This search asks which share of As replaced by Sb gives Ta5As4 (I4/m) a volume per atom of 19.067 Å³, with a tolerance of 0.100 Å³. The answer comes from a series of calculations with PET-OMAD-S in UPET 0.3.1. Only 0, 25, 50, 75 and 100 % are available as settings for the runs, and any answer must be chosen from among them.

The first run is made at 0 % and gives a value of 18.111 Å³.

Since the first run sat at the edge of the available settings and its value was too low, all remaining candidates lie on one side. Of these, 50 % comes next, and it gives 19.129 Å³.

The result lies within the tolerance, which means the search is finished. Reaching 19.067 Å³ took two runs.